# Search over share of Al replaced by Ga for a target mean nearest-neighbour distance of ScAl2InN4 (Imma)

The share of Al replaced by Ga is sought at which the mean nearest-neighbour distance of ScAl2InN4 (Imma) comes to 2.127 Å, to within 0.002 Å. Runs use PBEsol with VASP 6.6.1. Calculations are available only at 0, 25, 50, 75 and 100 %.

Starting at 25 %, the run gives 2.118 Å.

Below target, direction unknown: a run at 75 % gives 2.137 Å.

A straight line through the last two runs reaches the target at about 49 %. The nearest available setting, 50 %, gives 2.126 Å.

This satisfies the tolerance. No more settings are tried.